The task: find, among 12 point defects in crystals that contain thorium, a crystal whose maximum gap near the Fermi level is 3.1 eV, within 0.2 eV. Each candidate gets its own PBEsol calculation in the unnamed code.

The next table collects the distance to the site's neighbours for each candidate, as found in earlier calculations.

```
candidate  crystal structure                                                             defect  mean distance to neighbours (Å)
ThGeO4              I4_1/amd                                         Ta-doped, cell of 36 atoms                            2.223
Th2SeN2               I4/mmm                                         Br-doped, cell of 25 atoms                            3.705
ThHf2O6                P-31m                                                            16.7% N                            2.239
ThSnI6                 P-31c                                          Y-doped, cell of 32 atoms                            2.998
ThSeO                 P4/nmm                                         Te-doped, cell of 24 atoms                            3.288
ThTi2O6                 C2/c                                                             25% In                            2.140
ThO2                  I4/mmm  Cl-doped, −2% biaxial strain in the (001) plane, cell of 24 atoms                            2.559
Th2SiGeO8              I-4m2                                          B-doped, cell of 48 atoms                            1.493
ThSiO4              I4_1/amd                                          Y-doped, cell of 48 atoms                            2.372
ThPtSn          half-Heusler                                         Zr-doped, cell of 24 atoms                            2.778
ThHfSi2O8              I-4m2                                          F-doped, cell of 36 atoms                            1.621
ThPdSn          half-Heusler                                                             25% As                            2.879
```

For point defects in crystals that contain thorium, earlier results link a larger distance to the site's neighbours to a smaller maximum gap near the Fermi level in most cases. We let this steer the search.

1. We start with F-doped ThHfSi2O8, whose maximum gap near the Fermi level comes out at 4.3 eV.
2. Since the value lies above the target, we move to a larger distance to the site's neighbours and take ThTi2O6 with 25% In, at 2.140 Å. It yields 3.1 eV.

This crystal meets the requirement, and we end the search.